The aim is to establish, by PBE calculations in VASP 6.6.1, the pressure at which the density of SiC (R3m) equals 3.228 g/cm³ to within 0.010 g/cm³. Calculations can only be run at the following settings: 0, 4, 8 and 16 GPa.

At 0 GPa the result is 3.171 g/cm³. Because pressure raises the density, a value that is too low points towards 4 GPa. That setting is run next and yields 3.230 g/cm³.

This meets the target of 3.228 g/cm³ within tolerance. The search is complete after two runs. By interpolation between the runs, the value would be exactly 3.228 g/cm³ at roughly 3.86 GPa.